**Selecting a crystal by minimum direct gap from crystals of three elements**

This section looks among 13 crystals of three elements for one whose minimum direct gap lies within 0.200 eV of 6.061 eV. Each candidate was calculated in turn with HSE06@PBE in GPAW 26.7.0. I took the structures from an earlier relaxation with LDA. Below, each candidate is listed with its mean atomic mass, which is already known.

| candidate | structure | mean atomic mass (u) |
|---|---|---|
| Lu2MgO4 | I4/mmm | 63 |
| MgZn2S3 | P3m1 | 42 |
| GaAlSb2 | Cm | 85 |
| In3BN4 | P3m1 | 51 |
| MgHgSe2 | R3m | 96 |
| YNbO4 | P-4m2 | 41 |
| GaPO4 | P3_121 | 27 |
| K2SiF6 | Fm-3m | 24 |
| ZnIn2S4 | spinel | 60 |
| Zn5Cd3O8 | Amm2 | 50 |
| Na2ICl | R-3m | 52 |
| SrZrN2 | R-3m | 52 |
| Al3Ga4As7 | Cm | 63 |

Earlier results for crystals of three elements show that those with a higher mean atomic mass mostly have a smaller minimum direct gap, and I used this to guide the choice.

1. I began with ZnIn2S4, which gave 2.631 eV.
2. The value was too low. YNbO4 has a lower mean atomic mass (41 u) and gave 4.239 eV.
3. With the result too low, a lower mean atomic mass was called for, and GaPO4 (27 u) came next, giving 6.901 eV.

The search produced no crystal with the desired property. The closest value, 6.901 eV, was obtained for GaPO4. According to the computed results and the selection rule, a suitable crystal should have a mean atomic mass between 27 u and 41 u, but none of the candidates still untried has a mean atomic mass in that range.